# Finding the share of Bi replaced by Sc at which Bi2SeO2 (I4/mmm) reaches a target lattice parameter a

Calculations with PBEsol in the unnamed code were used to determine the share of Bi replaced by Sc at which Bi2SeO2 (I4/mmm) attains a lattice parameter a of 5.4804 Å, within 0.0200 Å. Within this study, runs can be made at 0, 25, 50, 75 and 100 % and at no other setting.

We started at 25 %, which gives 5.3871 Å. A second run at 75 %, made because the first value was too low and the direction not yet known, yields 5.1839 Å. The linear estimate from the last two runs is about 2 %. Choosing the nearest setting, 0 %, gives 5.4747 Å. No further settings were tried, as this value falls within the tolerance. The search thus required three runs.